For TiMo7 (C2/m), the strain along [001] under uniaxial stress is to be found at which the density equals 9.52 g/cm³ within 0.01 g/cm³. To this end, a series of calculations is performed in LAMMPS with EAM. Runs were possible at -3, -2, -1 and 0 % only, and the discussion below is confined to these settings.

As a starting point, the calculation at 0 % gives 9.44 g/cm³.

At -2 %, the calculation gives 9.52 g/cm³. This setting was selected because the preceding value was too low and because stretching a crystal usually lowers its density. The deviation from the target is within the tolerance. The search is accordingly complete after two runs.